# Mean nearest-neighbour distance of crystals that contain oxygen: selection of a candidate

The mean nearest-neighbour distance of 13 crystals that contain oxygen is calculated one candidate after another with PBE in Quantum ESPRESSO, until one is within 0.010 Å of 3.121 Å. Known values of mean atomic mass for each candidate are given in the table.

```
candidate  structure  mean atomic mass (u)
TaAlO4         I-4m2                  45.3
BiFeO3           R3c                  62.6
CdHOF         P6_3mc                  37.1
SrCaTiO4        I4mm                  34.2
ZrHfPb2O6       I4mm                  78.0
K2TaNbO6       Fm-3m                  44.8
Cs6Cl4O         R-3c                  86.8
LaLuSO2         P3m1                  75.6
AlGa2InO6         R3                  37.7
AlGaO3           R3c                  28.9
MgSnO2          P3m1                  43.8
Cr3MoO8         Cmmm                  31.7
MnFeAs2O6         Cm                  35.7
```

Among crystals that contain oxygen, a higher mean atomic mass has mostly gone together with a larger mean nearest-neighbour distance in earlier results, and the choice was made accordingly.

1. AlGa2InO6 is calculated first. Its mean nearest-neighbour distance is 1.950 Å.
2. The result is too low, so a crystal with a higher mean atomic mass is chosen next: ZrHfPb2O6, with 78.0 u. It gives 2.151 Å.
3. Too low a value calls for a higher mean atomic mass. The next candidate, Cs6Cl4O with 86.8 u, gives 3.126 Å.

The result matches the target of 3.121 Å, so this is the crystal sought. The search took three runs.